Identification of a crystal with the required minimum direct gap among crystals of two elements

From 14 crystals of two elements, a crystal with a minimum direct gap of 2.6 eV, within 0.2 eV, is to be found. Candidates are calculated singly with LDA in Quantum ESPRESSO 7.5. Earlier calculations give the following values of formation energy for the candidates.

```
candidate           formation energy (eV/atom)
CdSe (zinc blende)                       -0.53
In2Te3 (Cc)                              -0.24
MgS (zinc blende)                        -1.51
PdAs2 (C2/c)                             -0.27
MoS2 (P6_3/mmc)                          -1.10
TiO2 (Pbcn)                              -3.44
Si11Ge (C2)                               0.00
BN (P-6m2)                               -1.55
SiO2 (P6_222)                            -3.14
WO3 (P-42_1m)                            -2.51
GaN (zinc blende)                        -0.78
SiGe (wurtzite)                           0.03
Si3N4 (P31c)                             -1.48
MgSe (wurtzite)                          -1.24
```

In choosing among the candidates, use is made of the observation that, for crystals of two elements, a higher formation energy mostly goes with a smaller minimum direct gap.

First, Si3N4 is calculated. Its minimum direct gap is 4.6 eV. Too high. A higher formation energy is chosen next, that of In2Te3 (-0.24 eV/atom), which yields 0.3 eV. A straight line through the last two points meets the target at a formation energy of about -0.90 eV/atom. The nearest remaining crystal is GaN (-0.78 eV/atom), which gives 1.9 eV. The linear estimate based on the last two results is a formation energy of -1.02 eV/atom. MoS2, with -1.10 eV/atom, is the closest candidate left, and 1.8 eV is obtained. Contrary to the rule of thumb, MoS2 lies further from the target, which shows that the formation energy alone does not decide. The search goes on. Since the value is too low, MgSe is calculated next for its lower formation energy of -1.24 eV/atom. The result is 2.5 eV. This matches 2.6 eV within the tolerance, so the search is concluded with this crystal.